Looking for the share of Ga replaced by Al that gives HfZn3Ga3 (R-3m) the wanted formation energy

This search looks for the share of Ga replaced by Al that brings the formation energy of HfZn3Ga3 (R-3m) to −0.1983 eV/atom (tolerance 0.0020 eV/atom). Calculations use HSE06 in the unnamed plane-wave code. The available settings are limited to 0, 33.3, 66.7 and 100 %, and the answer must be sought among these.

We started at 66.7 % and got −0.1845 eV/atom. Too high so far. To see which direction helps, a second run at 100 %: −0.1662 eV/atom. From a straight line through the two latest results, the target should be near 42 %. At 33.3 %, the closest option, the result is −0.1991 eV/atom. Close enough to −0.1983 eV/atom, so we're done.